Searching among crystals of three elements for a prescribed mean nearest-neighbour distance

To identify which of 17 crystals of three elements reaches a mean nearest-neighbour distance of 2.82 Å within 0.03 Å, the mean nearest-neighbour distance is calculated candidate by candidate with TPSS as implemented in VASP 6.6.1. Each candidate's mean atomic mass, already known, is given in the table below.

| candidate | mean atomic mass (u) |
|---|---|
| MgZrO3 (cubic perovskite) | 32.7 |
| InIrBi (half-Heusler) | 172.0 |
| AlIn5N6 (R3) | 57.1 |
| SrSnO3 (R-3c) | 50.9 |
| YB2C2 (P4/mbm) | 26.9 |
| Ga4As3P (Pm) | 66.8 |
| SiSnAs2 (I-42d) | 74.2 |
| TaAlN (P4/nmm) | 74.0 |
| HfSi2C3 (P6_3mc) | 45.1 |
| MnGaNi2 (I4/mmm) | 60.5 |
| Co3Rh3W2 (Amm2) | 106.7 |
| TiAlAu (P6_3/mmc) | 90.6 |
| SiSn3C4 (P-43m) | 54.0 |
| MgGeN2 (P3m1) | 31.2 |
| GaInP2 (R3m) | 61.6 |
| Y3Ni13B2 (P6/mmm) | 58.4 |
| GaIn2N3 (Cm) | 56.9 |

The choice of candidates was guided by earlier results for crystals of three elements, according to which those with a higher mean atomic mass mostly show a larger mean nearest-neighbour distance.

A value of 2.17 Å is found for the first candidate, SrSnO3. The value is too low, and Co3Rh3W2, having a higher mean atomic mass of 106.7 u, is therefore examined. It gives 2.57 Å. To raise the result, a crystal with a higher mean atomic mass is selected: InIrBi (172.0 u). Its calculation yields 2.83 Å. This crystal meets the target within the tolerance and is thus the one being looked for.